The aim is to identify which of 8 crystals of space group P6_222 has a maximum zone-centre phonon frequency without LO shift of 273.5 cm⁻¹, within 9.0 cm⁻¹. The maximum zone-centre phonon frequency without LO shift is calculated for one candidate at a time, using PET-OMat-S in UPET 0.3.1.

For all candidates, the bulk modulus has already been calculated. The values are collected below.

```
candidate,bulk modulus (GPa)
Mg2Pt,77.46
Al2Sn,55.78
MoSi2,198.26
CrSn2,72.19
WSi2,214.38
MoPb2,92.31
TaVSi4,177.84
Mg2Pd,65.23
```

Among crystals of space group P6_222, a higher bulk modulus has mostly been found together with a higher maximum zone-centre phonon frequency without LO shift in earlier results, and the search is directed accordingly.

Mg2Pt is taken as the first candidate. The calculated maximum zone-centre phonon frequency without LO shift is 296.5 cm⁻¹. Since the result exceeds the target, the next candidate should have a lower bulk modulus. Mg2Pd, at 65.23 GPa, is selected and yields 276.4 cm⁻¹. This crystal meets the criterion, and no further candidates need to be examined.